## Screening films with (010) faces for a desired surface energy

The aim is to identify which of 13 films with (010) faces has a surface energy of 0.92 J/m², to within 0.10 J/m². The surface energy is calculated with PET-OMat-S+D3(BJ) in UPET, one candidate at a time. For each candidate, the mean nearest-neighbour distance has been determined in previous calculations, as summarised in the table below.

| candidate | crystal structure | film | mean nearest-neighbour distance (Å) |
|---|---|---|---|
| Al6SbAs3P2(010) | Cm | 18.2 Å | 2.41 |
| GeSnO4(010) | Cmmm | 13.3 Å | 1.95 |
| Al2GaAs3(010) | Imm2 | 6.0 Å | 2.45 |
| Li2TiO3(010) | C2/c | 8.6 Å | 1.91 |
| AlGaInSb3(010) | Imm2 | 4.4 Å | 2.67 |
| LiTaO3(010) | Cmcm | 11.3 Å | 1.89 |
| GaInN2(010) | Pmc2_1 | 5.9 Å | 1.97 |
| HfSiO4(010) | Cmmm | 9.8 Å | 1.86 |
| Sc3InN4(010) | C2/m | 4.9 Å | 2.17 |
| Mg4TeSe3(010) | Cm | 4.3 Å | 2.55 |
| Cd5HgTe3Se3(010) | Cm | 20.0 Å | 2.68 |
| Al2InSb2As(010) | Cm | 4.4 Å | 2.54 |
| In3BiS6(010) | P2_1/m | 7.7 Å | 2.50 |

The choice of candidates draws on earlier results for films with (010) faces, which indicate that a larger mean nearest-neighbour distance mostly goes together with a lower surface energy.

As the first candidate, AlGaInSb3(010) is calculated, yielding a surface energy of 0.56 J/m². This value is too low, so a crystal with a smaller mean nearest-neighbour distance is considered next: Mg4TeSe3(010), whose mean nearest-neighbour distance is 2.55 Å. It gives 0.49 J/m². The result for Mg4TeSe3(010) moved away from the target, contrary to the rule of thumb, which shows that the mean nearest-neighbour distance is not the only factor. Since the result falls short of the target, the next candidate is chosen with a smaller mean nearest-neighbour distance. This is Al6SbAs3P2(010), with a mean nearest-neighbour distance of 2.41 Å, and its calculation yields 0.89 J/m². The target is met by Al6SbAs3P2(010), at 0.89 J/m², after three runs in total.